Step by step: choosing the pressure for a wanted volume per atom in PtSe2 (CdI2 type)

We searched for the pressure at which PtSe2 (CdI2 type) had a volume per atom of 20.16 Å³, allowing a deviation of 0.20 Å³. All runs used PBE+D3(BJ) in the unnamed plane-wave code. We could only run calculations at -2, -1, 0, 1.5, 3, 7, 15, 30, 50, 75 and 100 GPa, so we limited the search to these settings.

We began with a run at 0 GPa, which gave 19.79 Å³.
We were too low at this stage. Since pressure lowers the volume per atom, we moved to -2 GPa, on the side that should correct this. That run gave 20.74 Å³.
A straight line through the last two runs reached the target at about -0.8 GPa. The nearest setting available was -1 GPa, which gave 20.19 Å³.
Since this was close enough to the target of 20.16 Å³, no further runs were needed.